Finding the wanted elastic constant C44 among crystals that contain nitrogen

The task is to find, among 10 crystals that contain nitrogen, one whose elastic constant C44 is 113 GPa, within 4 GPa. I calculate candidates one by one with MACE-MPA-0 in MACE 0.3.16. We already have the formation energy for every candidate from earlier calculations. They are:

| candidate | structure | formation energy (eV/atom) |
|---|---|---|
| Sc3AlInN5 | R3m | -1.314 |
| TaNb4C2N3 | P-6m2 | -0.689 |
| La2Si3N4O3 | P-42_1m | -2.207 |
| Nb2CrCN2 | P-3m1 | -0.681 |
| Ti2CrCN2 | P3m1 | -1.148 |
| Nb2MoCN2 | I4/mmm | -0.603 |
| CrWN | P4/nmm | -0.222 |
| TaNbCN | P4/mmm | -0.755 |
| Ga2InAsN2 | P3m1 | -0.085 |
| GdY2N3 | P-3m1 | -1.712 |

Earlier results for crystals that contain nitrogen show that those with a higher formation energy mostly have a lower elastic constant C44, and I use that to guide the choice.

I start with Nb2MoCN2, which gives 40 GPa. Since the result lies below the target, I pick Sc3AlInN5, whose formation energy is lower at -1.314 eV/atom. It gives 107 GPa. That is too low, so I take a crystal with a lower formation energy next: GdY2N3, whose formation energy is -1.712 eV/atom. It gives 112 GPa. This lies within the tolerance, so the search ends with this crystal after three runs.